We now seek, among 8 crystals that contain sulfur, a crystal with a maximum zone-centre phonon frequency without LO shift of 385 cm⁻¹, allowing 10 cm⁻¹. The maximum zone-centre phonon frequency without LO shift is obtained with CHGNet 0.3.0 in the chgnet package for one candidate after another. Earlier calculations give the volume per atom of every candidate. These values are collected in the following table.

| candidate | structure | volume per atom (Å³) |
|---|---|---|
| ZnHgSeS | R3m | 25.3 |
| ZnS | wurtzite | 20.3 |
| Sn2TeS | P4/mmm | 28.6 |
| Zn4SeS3 | P3m1 | 21.0 |
| Pb2SeS | R-3m | 28.6 |
| BaSnSO2 | P4/mmm | 18.6 |
| CeSO | half-Heusler | 19.0 |
| TiS2 | rutile | 19.4 |

Within crystals that contain sulfur, earlier results show a larger volume per atom mostly paired with a lower maximum zone-centre phonon frequency without LO shift, and this is what guides the choice here.

For BaSnSO2, the first candidate, the calculation gives a maximum zone-centre phonon frequency without LO shift of 453 cm⁻¹.

Too high. Following the rule of thumb, we choose Zn4SeS3, whose volume per atom of 21.0 Å³ is larger, and find 301 cm⁻¹.

A straight line through the last two results puts the target at a volume per atom of about 19.7 Å³. Of the remaining candidates, TiS2 comes nearest, at 19.4 Å³, and it gives 382 cm⁻¹.

This crystal is therefore the one we were looking for.